For YAlO3 (R-3c), we search for the biaxial strain in the (0001) plane at which the mean nearest-neighbour distance equals 1.9752 Å within 0.0010 Å. All runs use PBEsol in VASP. Runs are possible at 0, +0.75, +1.5 and +2.25 %, and at no other setting.

At +2.25 %, the first calculation yields 1.9842 Å. We know that stretching a crystal usually moves its atoms apart. With the current value too high, this points to +1.5 %, which yields 1.9747 Å. With this run the target 1.9752 Å is met within the tolerance. The search is complete after two runs.